Search among lithium-doped crystals that contain oxygen for a target substitution energy

Which of 11 lithium-doped crystals that contain oxygen has a substitution energy of 4.722 eV, within 0.400 eV? The substitution energy is calculated with HSE06 in the unnamed plane-wave code, one candidate at a time. Values of change in volume per atom from prior calculations are available for all candidates:

| candidate | crystal structure | defect | change in volume (%) |
|---|---|---|---|
| InGaZnO4 | R3m | Li-doped, cell of 49 atoms | 0.0 |
| IrO2 | P4_2/mnm | Li-doped, cell of 24 atoms | -1.1 |
| SrCu2O3 | Cmmm | Li-doped, cell of 36 atoms | -0.4 |
| BiFeO3 | R3c | Li-doped, cell of 40 atoms | -2.1 |
| In2O3 | R-3c | Li-doped, cell of 30 atoms | 0.3 |
| PbTiO3 | P4mm | Li-doped, cell of 30 atoms | 1.9 |
| GeO2 | P3_121 | Li-doped, cell of 27 atoms | 4.1 |
| Ca2CuO3 | Immm | Li-doped, cell of 30 atoms | -0.8 |
| Sr2Cu3O5 | Cmmm | Li-doped, cell of 40 atoms | -1.1 |
| CoPtO2 | R-3m | Li-doped, cell of 28 atoms | -0.9 |
| SrTiO3 | I4/mcm | Li-doped, cell of 40 atoms | 1.1 |

For lithium-doped crystals that contain oxygen, previous results indicate that the substitution energy is mostly higher where the change in volume per atom is larger. Candidates are chosen accordingly.

The search begins with Li-doped Sr2Cu3O5. Its substitution energy is calculated as -2.186 eV. The value lies below the target. The next candidate has a larger change in volume per atom: Li-doped SrTiO3, at 1.1 %, which gives 12.396 eV. By a linear estimate from the last two results, the target corresponds to a change in volume per atom of about -0.1 %. The nearest remaining candidate is Li-doped InGaZnO4, at 0.0 %. It gives 4.959 eV. This matches the target of 4.722 eV within the tolerance, so the search is complete.